The aim here is an in-plane stress of -1.978 GPa for Pt2SiSn (Pmn2_1), to within 0.400 GPa, by adjusting the biaxial strain in the (001) plane. Each trial is a calculation with PET-OMAD-S in UPET. Only the following settings can be computed: -2, -1, +1 and +2 %.

The search opens at +2 %, with a result of 3.684 GPa.

With the current result too high, physics offers a clear hint: more stretching needs more tensile stress. Following that hint, the search moves to -1 %, which gives -2.159 GPa. The target of -1.978 GPa has now been reached closely enough, and the search finishes after two runs.